## Finding the share of Sb replaced by P that gives BSb (zinc blende) the wanted volume per atom

Using PET-OMAD-S+D3(BJ) in UPET 0.3.1, I search for the share of Sb replaced by P at which the volume per atom of BSb (zinc blende) equals 13.9 Å³, within 0.3 Å³. I can only run the calculation at the following settings: 0, 25, 50, 75 and 100 %.

My first run is at 0 %. The result is 17.3 Å³. My first run used a setting at the end of the range, and its value came out too high. Only settings on one side remain, so I try 50 % next, which gives 14.0 Å³. That meets the tolerance, and the search is complete.